## Finding the biaxial strain in the (001) plane at which Ge2CO2 (I-4m2) reaches a target band gap

At which biaxial strain in the (001) plane does the band gap of Ge2CO2 (I-4m2) come to 1.32 eV, within 0.01 eV? Calculations with PBE+D3(BJ), run in GPAW, are used to settle this. The available settings are -0.5, 0, +0.5 and +1 %, and runs at any other setting are not possible.

Starting at +0.5 %, the workflow obtains 1.35 eV. The value lies above the target. Since one run alone does not reveal the direction, a second run is made at +1 %, which gives 1.32 eV. The result is within the tolerance, so the workflow accepts it and stops the search.